Mean nearest-neighbour distance of TaNbO5 (Cmcm) as a function of pressure

For TaNbO5 (Cmcm), the pressure is sought at which the mean nearest-neighbour distance equals 1.909 Å to within 0.002 Å. Each run uses SevenNet-0 in SevenNet. Calculations are available only at 0, 2, 4 and 8 GPa.

A first calculation at 0 GPa gives 1.926 Å.

Given that pressure usually brings the atoms closer together and that the present value is too high, the next run uses 4 GPa. Its result is 1.908 Å.

This meets the target of 1.909 Å within the tolerance, and no further runs are needed.